Finding the pressure that gives BaCaHf2O6 (Pmm2) a chosen volume per atom

For BaCaHf2O6 (Pmm2), the pressure is to be found at which the volume per atom comes to 13.72 Å³ ± 0.02 Å³. Each setting is calculated with PBEsol in Quantum ESPRESSO. Calculations are available only at the following settings: 0, 2, 4 and 6 GPa.

Starting at 0 GPa, the result is 14.05 Å³. So far the result is too high. It is known that pressure lowers the volume per atom. The search therefore continues with 2 GPa, and the calculation returns 13.88 Å³.

A linear estimate from the last two points puts the target near 3.9 GPa, so the run is made at 4 GPa, the closest setting available, and gives 13.72 Å³. This value satisfies the tolerance, so the protocol stops at this point.